Search among 11 crystals that contain zirconium for a minimum direct gap of 1.497 eV within 0.070 eV, calculating one candidate at a time with PBE+D3(BJ) in VASP.

The table gives the formation energy of each candidate, taken from earlier calculations.

```
candidate	formation energy (eV/atom)
ZrCl2 (R3m)	-1.81
ZrHfI4Cl4 (P2)	-1.58
ZrHfSi2O8 (Pmm2)	-2.71
ZrZnI6 (R3)	-1.06
ZrS2 (P4_2/nmc)	-1.49
ZrHf2Ti2S10 (C2)	-1.56
Zr2TiSnN4Cl4 (Fmm2)	-1.37
ZrSiGe2O8 (Pmm2)	-2.11
ZrSeS (P6_3mc)	-1.34
ZrTiN2Cl2 (Pmm2)	-1.72
Zr3HfSe6S2 (Pm)	-1.42
```

Among crystals that contain zirconium, a higher formation energy has mostly gone with a smaller minimum direct gap in earlier results. The choice follows this. Beginning with ZrSiGe2O8, the result is 2.535 eV. This is too high, so a crystal with a higher formation energy is taken next: ZrHf2Ti2S10, whose formation energy is -1.56 eV/atom. It gives 0.678 eV. By a straight line through the last two points, the target lies near -1.80 eV/atom in formation energy. ZrCl2 (-1.81 eV/atom) is nearest and gives 1.493 eV. This is the crystal sought, found after three runs.